Runs with PBE in VASP were made to find the shear strain between [0001] and [1-100] at which Co5CuRu (P-6m2) had a mean nearest-neighbour distance of 2.459 Å, within 0.001 Å. Runs were possible only at the following settings: 0, +1.2, +2.4 and +3.6 %.

The first run, at 0 %, gave 2.487 Å.
A value that was too high came from the first run, which had used the setting at the end of the range. The search therefore continued with +1.2 % on the only side left, and this run gave 2.479 Å.
A straight line through the last two runs reached the target at about +4.2 %. The nearest setting available was +3.6 %, which gave 2.459 Å.
This met the tolerance, and no further runs were needed. In total, three runs were made.